Using Quantum ESPRESSO 7.5 with PBE, we calculate the substitution energy of 15 gold-doped crystals one at a time, until one reaches 1.7 eV within 0.2 eV.

Earlier calculations provide the distance to the site's neighbours of every candidate, which we collect here.

| candidate | crystal structure | defect | mean distance to neighbours (Å) |
|---|---|---|---|
| MgZnCd2Te4 | I-4 | Au-doped, cell of 32 atoms | 2.786 |
| RuMo | WC type | Au-doped, cell of 36 atoms | 2.799 |
| Al2CdTe4 | I-4 | Au-doped, cell of 35 atoms | 2.770 |
| BaPtSi | P2_13 | Au-doped, cell of 24 atoms | 2.502 |
| PtSb | NiAs type | Au-doped, cell of 32 atoms | 2.858 |
| Fe7Co | Im-3m | Au-doped, cell of 32 atoms | 2.586 |
| MgSn2O3 | P2_1/m | Au-doped, cell of 24 atoms | 2.162 |
| HgCdTe2 | R3m | Au-doped, cell of 28 atoms | 2.758 |
| Hf2NiPtGe2 | P-4m2 | Au-doped, cell of 24 atoms | 2.704 |
| CoNi2RuSi8 | P4/mmm | Au-doped, cell of 24 atoms | 2.555 |
| MgSiN2 | R-3m | Au-doped, cell of 28 atoms | 2.293 |
| SrIr2 | cubic Laves | Au-doped, cell of 24 atoms | 2.840 |
| Zn2CdS3 | I-4m2 | Au-doped, cell of 30 atoms | 2.489 |
| MnZn | CsCl type | Au-doped, cell of 32 atoms | 2.684 |
| PtIr3 | Cmmm | Au-doped, cell of 32 atoms | 2.781 |

To choose among the candidates, we use a trend seen in earlier results for gold-doped crystals: those with a larger distance to the site's neighbours mostly show a lower substitution energy. We start the search with Au-doped RuMo and obtain 0.3 eV. The result is below the target. We therefore choose a candidate with a smaller distance to the site's neighbours, namely Au-doped MnZn at 2.684 Å, and obtain −0.2 eV. Against our rule of thumb, Au-doped MnZn takes us away from the target. Other factors besides the distance to the site's neighbours must matter, and we proceed with the search. Since the value is too low, the next candidate should have a smaller distance to the site's neighbours. We take Au-doped Zn2CdS3, with 2.489 Å, which gives 2.2 eV. From a linear estimate based on the last two runs, the target should lie at a distance to the site's neighbours near 2.530 Å. The closest candidate left is Au-doped CoNi2RuSi8, with 2.555 Å. Its result is 1.6 eV. That matches the target of 1.7 eV, so this is the crystal we wanted, and the search is complete after four runs.